# Biaxial strain in the (100) plane as a control of the mean nearest-neighbour distance in RbN2 (I4/mmm)

We determine the biaxial strain in the (100) plane at which the mean nearest-neighbour distance of RbN2 (I4/mmm) reaches 1.737 Å, within 0.002 Å, using r2SCAN calculations in VASP 6.6.1. Calculations are available only at -1.5, -0.75, 0, +0.75 and +1.5 %.

The first run, at +0.75 %, gives 1.746 Å. It is known that stretching a crystal usually moves its atoms apart. As the result was too high, the search moved to 0 % and obtained 1.737 Å. This result lies within the tolerance, which ends the search after two runs.